**Searching crystals with the antifluorite structure for a chosen minimum optical phonon frequency**

Among 16 crystals with the antifluorite structure, one with a minimum optical phonon frequency of 76 cm⁻¹ within 7 cm⁻¹ is the goal. We compute the minimum optical phonon frequency candidate by candidate with PBE in VASP 6.6.1. The following table reports the mean nearest-neighbour distance of each candidate as known from earlier calculations.

| candidate | mean nearest-neighbour distance (Å) |
|---|---|
| In2Cd | 3.0339 |
| Be2B | 1.9790 |
| Ga2Au | 2.6865 |
| Ti2Co | 2.5078 |
| Al2Au | 2.6233 |
| Hf2Co | 2.6718 |
| Ca2Ge | 3.1217 |
| Rh2P | 2.4009 |
| Na2Te | 3.1702 |
| Al2W | 2.6445 |
| Ga2Pt | 2.6022 |
| Fe2Ni | 2.3759 |
| Al2Ru | 2.5401 |
| Ru2P | 2.4005 |
| Cu2Ru | 2.4884 |
| Rb2Se | 3.5163 |

For crystals with the antifluorite structure, earlier results link a larger mean nearest-neighbour distance to a lower minimum optical phonon frequency in most cases, and the search relies on this link. First in line is Ca2Ge, with a calculated minimum optical phonon frequency of 156 cm⁻¹. That is too high, so the next candidate has a larger mean nearest-neighbour distance: Rb2Se, at 3.5163 Å. It gives 75 cm⁻¹. This meets the target of 76 cm⁻¹, so this crystal is the one sought.